Finding the strain along the line at right angles to a shortest lattice vector under uniaxial stress that gives SnO (single layer) the mean nearest-neighbour distance we want

Here is how I looked for the strain along the line at right angles to a shortest lattice vector under uniaxial stress that brings the mean nearest-neighbour distance of SnO (single layer) to 2.2521 Å, within 0.0007 Å. All runs used PET-OMat-S in UPET. Only 0, +0.8, +1.6 and +2.4 % are available as settings for these runs.

The run at 0 % came first, with 2.2572 Å. After the first result came back too high at an end of the range, the search could only go one way. +1.6 % was next in line and returned 2.2479 Å.

A straight line through the last two runs reaches the target at about +0.88 %. The nearest setting available is +0.8 %, which gave 2.2524 Å. Since that falls inside the tolerance, no further runs were needed. In total it took three runs.